Among 13 crystals that contain calcium, one with an elastic constant C33 of 65 GPa, within 10 GPa, was sought. Each candidate was calculated in turn with SevenNet-l3i5+D3(BJ) in SevenNet. For each candidate the mean nearest-neighbour distance was known from earlier calculations, as listed in the following table.

| candidate | mean nearest-neighbour distance (Å) |
|---|---|
| Ca2I3Br (P3m1) | 3.046 |
| Ca2TaAlO6 (P4/mmm) | 2.039 |
| CaMg2Bi2 (P-3m1) | 2.976 |
| CaLiGaAs2 (P3m1) | 2.555 |
| CaMg2As2 (P-3m1) | 2.712 |
| Ca4PdS6 (R-3c) | 2.570 |
| Ca2TiSiO6 (P4/mmm) | 1.966 |
| CaMg2N2 (P-3m1) | 2.207 |
| CaPb2I6 (P3m1) | 3.199 |
| BaCaHf2O6 (P4/mmm) | 2.221 |
| CaIn2Te4 (I-4) | 2.866 |
| CaMg2Sb2 (P-3m1) | 2.909 |
| Ca2TiMnO6 (P4/mmm) | 2.053 |

The candidates were ordered using earlier results for crystals that contain calcium: in those, a larger mean nearest-neighbour distance mostly meant a lower elastic constant C33. First, CaPb2I6 was calculated: 17 GPa. Since the value fell short of the target, CaMg2Bi2, with its smaller mean nearest-neighbour distance of 2.976 Å, was taken next, giving 59 GPa. This one fell within the tolerance and was taken as the result of the search for 65 GPa.